This search goes through 9 crystals that contain gallium looking for a volume per atom of 12.7 Å³ (tolerance 0.5 Å³). Each candidate is calculated on its own, using SevenNet-l3i5 in SevenNet 0.13.0. We already have the mean atomic mass for all candidates, listed here:

```
candidate,structure,mean atomic mass (u)
Al5GaAs6,P3m1,54.5
BaTiGaIr,F-43m,111.8
VGaC2,P6_3mc,36.2
Ga4In2Sb5P,Pm,95.7
Sr2TaGaO6,P4/mbm,52.2
GaInSbN,R3m,80.1
Ga2AsP,P3m1,61.3
YAl6GaO12,P1,25.6
Li2GaIr,F-43m,69.0
```

For crystals that contain gallium, past results show mean atomic mass and volume per atom mostly rising together: a higher mean atomic mass, a larger volume per atom. That steers the search.

1. Run 1 is Ga2AsP, and the volume per atom comes out as 22.2 Å³.
2. Since the value exceeds the target, the next candidate is YAl6GaO12, whose mean atomic mass is lower at 25.6 u. Its result is 10.7 Å³.
3. Going by a linear estimate, the target sits at a mean atomic mass of about 31.8 u. We ran VGaC2 (36.2 u), the closest left, and got 12.1 Å³.
4. That falls short. Trying a higher mean atomic mass with Sr2TaGaO6 (52.2 u) gives 12.7 Å³.

That matches 12.7 Å³ within the tolerance, so this is our crystal.